To find a crystal among 8 crystals of space group Cm with an effective hole mass of 0.28 mₑ (within 0.02 mₑ), I calculated candidates one at a time using LDA in CP2K 2026.2. For the structures themselves, a prior relaxation with PBEsol was used. The table below lists the band gap of each candidate, as known from earlier calculations.

| candidate | band gap (eV) |
|---|---|
| YSc2In3N6 | 1.35 |
| Al3Ga2BN6 | 3.17 |
| Al5In2Sb3AsP3 | 0.53 |
| YSc2Al3N6 | 0.83 |
| YSc2Ga3N6 | 1.37 |
| Sc2Al3BN6 | 2.81 |
| Sc2Al2GaSb5 | 0.70 |
| Al6As5P | 1.51 |

For crystals of space group Cm, earlier results suggest that a larger band gap usually comes with a larger effective hole mass, so the choice follows that trend.

The first candidate is Sc2Al3BN6, and its effective hole mass comes out as 3.95 mₑ. That is too high, so a crystal with a smaller band gap comes next: Al5In2Sb3AsP3, whose band gap is 0.53 eV. It gives 0.29 mₑ. With that, the search is over, since this crystal meets the target within tolerance.